For W2Se3S (Cm), runs with optB88-vdW in VASP 6.6.1 search for the biaxial strain in the (001) plane that brings the band gap to 0.95 eV, within 0.02 eV. Relaxation of the structures had been done with r2SCAN+D3(BJ) ahead of these runs. At settings other than 0, +0.8, +1.6 and +2.4 %, no runs can be done.

First run: 0 %, giving 1.00 eV. Too high: that was the outcome of the first run, made at the end of the available range. With the search now confined to one side, +0.8 % is tried next and gives 0.94 eV. The target of 0.95 eV is met within the tolerance, and the search is complete after two runs. Exactly 0.95 eV would correspond, by interpolation, to about +0.667 %.